Task: among 15 crystals of three elements, find one with an elastic constant C12 of 467.6 GPa (tolerance 5.0 GPa). Method: LDA, in SIESTA 5.4.2, one candidate per run. Values of volume per atom from earlier calculations are as follows.

```
candidate	structure	volume per atom (Å³)
Bi2Te2S	R-3m	30.2
CdGeSe	P3m1	21.8
ZnSiN2	P-6m2	11.1
TaMoS4	P-6m2	17.6
Li2AgGe	Heusler	13.9
ZnCd2F6	P-3m1	11.6
AlBAs2	P-4m2	17.9
CsLiSe	P4/nmm	26.6
Al2NiRh	P4/mmm	12.2
HfAlCu2	Heusler	14.0
Ni2NCl	P-4m2	11.9
BaTiO3	cubic perovskite	12.3
HfSnS4	P-3m1	21.3
NaLiCl2	P4/mmm	18.4
Zn2HgS3	R3m	20.9
```

The choice is guided by earlier results for crystals of three elements, in which those with a larger volume per atom mostly have a lower elastic constant C12.

Run 1, CsLiSe: 10.8 GPa. The result falls short of the target. Next: ZnCd2F6, whose volume per atom is smaller (11.6 Å³). Result: 115.3 GPa. Too low. Next candidate, smaller in volume per atom: ZnSiN2 (11.1 Å³), with 469.7 GPa. The target is 467.6 GPa, and this crystal meets it. Total: three runs.